Screening films with (010) faces that contain phosphorus by electron affinity

Our aim was to identify, among 10 films with (010) faces that contain phosphorus, a crystal with an electron affinity of 4.70 eV to within 0.05 eV. Each candidate's electron affinity was calculated in turn with r2SCAN in VASP. Earlier calculations have already given the band gap for every candidate, and these values are collected in the following table.

| candidate | crystal structure | film | band gap (eV) |
|---|---|---|---|
| Al3GaIn2As3P3(010) | Cm | 6.1 Å | 0.84 |
| AlIn2AsP2(010) | Cm | 4.1 Å | 2.20 |
| Al3As2P(010) | Imm2 | 11.9 Å | 1.46 |
| RuPSe(010) | P2_1/c | 5.9 Å | 0.35 |
| CdP2(010) | Pna2_1 | 5.5 Å | 1.11 |
| AlGaIn2P4(010) | Cm | 6.1 Å | 0.90 |
| Ga3As2P(010) | Imm2 | 11.8 Å | 1.25 |
| Al3SbPN(010) | Cm | 7.3 Å | 1.43 |
| Ga3Sb2P(010) | Imm2 | 6.2 Å | 0.31 |
| In4AsP3(010) | Cm | 10.5 Å | 1.51 |

Since earlier work on films with (010) faces that contain phosphorus found that a larger band gap usually accompanies a smaller electron affinity, the candidates were chosen with this in mind.

The first candidate was CdP2(010), whose electron affinity came out as 3.41 eV. The result was too low. We therefore chose a candidate with a smaller band gap, Ga3Sb2P(010) with 0.31 eV, and obtained 4.76 eV. Following a straight line through the previous two results, we looked for a band gap near 0.35 eV. The best match left was RuPSe(010), with 0.35 eV, and it gave 4.72 eV. With this result the sought crystal had been found, and no further candidates were examined.